**Finding the strain along [001] under uniaxial stress at which La2Zr2O7 (Fd-3m) reaches a target effective electron mass**

At which strain along [001] under uniaxial stress does the effective electron mass of La2Zr2O7 (Fd-3m) reach 1.11 mₑ, within 0.01 mₑ? We answer this with RPBE calculations in VASP 6.6.1. The structures used here come from an earlier relaxation with r2SCAN. Only a fixed set of settings can be used. These are 0, +1.5, +3 and +4.5 %.

The first setting is +4.5 %. It gives 1.04 mₑ.

We started at an extreme setting. The value there is too low. This leaves settings on one side only. Next comes +3 %, with a result of 1.11 mₑ. This is close enough to 1.11 mₑ. The search ends after two runs.